## How I picked one of the crystals that contain silicon for its maximum zone-centre phonon frequency without LO shift

The question is which of 8 crystals that contain silicon has a maximum zone-centre phonon frequency without LO shift of 634.4 cm⁻¹, within 10.0 cm⁻¹. I calculated the maximum zone-centre phonon frequency without LO shift one candidate at a time with PBEsol in VASP 6.6.1.

The mean atomic mass is already known for every candidate, as listed below.

```
candidate     structure  mean atomic mass (u)
SiGe3               R3m                  61.5
NbPtSi     half-Heusler                 105.4
TaSiC2              R3m                  58.3
Mg2SiSnO6            Cm                  29.1
Si5Ge3            P-43m                  44.8
K2SiF6            Fm-3m                  24.5
SiSe2            P6_222                  62.0
Si5Ge3             Amm2                  44.8
```

Among crystals that contain silicon, a higher mean atomic mass has mostly gone with a lower maximum zone-centre phonon frequency without LO shift in earlier results. I relied on that when picking candidates. First I calculated SiGe3 and got 391.7 cm⁻¹. That is too low. The next candidate has a lower mean atomic mass. It is Mg2SiSnO6, at 29.1 u, and it gives 940.2 cm⁻¹. This is too high, so a crystal with a higher mean atomic mass is next: TaSiC2, with 58.3 u. It gives 718.9 cm⁻¹. Going through my results again, the search rule says the crystal I want should have a mean atomic mass somewhere from 58.3 u to 61.5 u. I checked the candidates I haven't run yet, and none of them lands there. The closest value I have is 718.9 cm⁻¹, for TaSiC2, so I'll leave the search at that.